I sought, among 14 films that contain cadmium, a crystal with an ionisation energy of 5.23 eV within 0.05 eV. The ionisation energy was computed with PBEsol in VASP 6.6.1, one candidate at a time. From earlier calculations, the mean nearest-neighbour distance of each candidate is already known. I list these values in the following table.

| candidate | crystal structure | film | mean nearest-neighbour distance (Å) |
|---|---|---|---|
| CdHg2Se3(11-20) | P3m1 | 6.5 Å | 2.60 |
| Cd3Se2S(010) | Cmc2_1 | 3.7 Å | 2.50 |
| ZnCdHgS3(11-20) | P3m1 | 4.0 Å | 2.35 |
| CdPbSeS(11-20) | R3m | 6.0 Å | 2.54 |
| ZnCdHgTe3(11-20) | P3m1 | 4.5 Å | 2.66 |
| V2CdO6(010) | C2/m | 5.4 Å | 1.74 |
| CdHgS2(10-10) | P6_3mc | 10.8 Å | 2.46 |
| MgZn2CdS4(010) | Cm | 7.8 Å | 2.32 |
| CdS(110) | zinc blende | 12.5 Å | 2.48 |
| MgCd3S4(010) | P2_1/m | 3.8 Å | 2.45 |
| Zn3Cd2Te2S3(11-20) | R3m | 4.1 Å | 2.35 |
| CdHg4S5(100) | Imm2 | 4.2 Å | 2.46 |
| CdHg2Te3(010) | Imm2 | 13.8 Å | 2.78 |
| CdGeN2(11-20) | P3m1 | 6.6 Å | 1.90 |

In earlier results for films that contain cadmium, the mean nearest-neighbour distance and the ionisation energy have mostly moved in opposite directions, a larger mean nearest-neighbour distance going with a lower ionisation energy. I follow this trend in picking the next candidate.

The first candidate is CdS(110), with an ionisation energy of 5.99 eV.

As the value is too high, I went on to CdHg2Te3(010), whose mean nearest-neighbour distance of 2.78 Å is larger. The calculation gives 5.03 eV.

On a linear estimate, the target corresponds to a mean nearest-neighbour distance of about 2.72 Å. Among the candidates not yet tried, ZnCdHgTe3(11-20) is closest with 2.66 Å. Its result is 5.26 eV.

This is the crystal I was looking for, so the search ends here, after three runs.